Using r2SCAN in VASP, we look for the share of Nb replaced by V that brings the lattice parameter c of Nb4N5 (I4/m) to 4.043 Å, with a tolerance of 0.010 Å. The available settings are limited to 0, 25, 50, 75 and 100 %.

Our first try is at 50 %, which gives 4.149 Å. That is too high, and a single run doesn't tell us which way to go, so a second run is made at 0 %. It gives 4.277 Å. From a straight line through the previous two runs, the estimate is about 91 %. The next run is at 100 %, as near to it as we can get, giving 3.978 Å. A linear estimate from the last two runs points to about 78 %. The nearest setting we can use is 75 %, and it gives 4.047 Å. This lies within the tolerance around the target of 4.043 Å, and the search stops after four runs.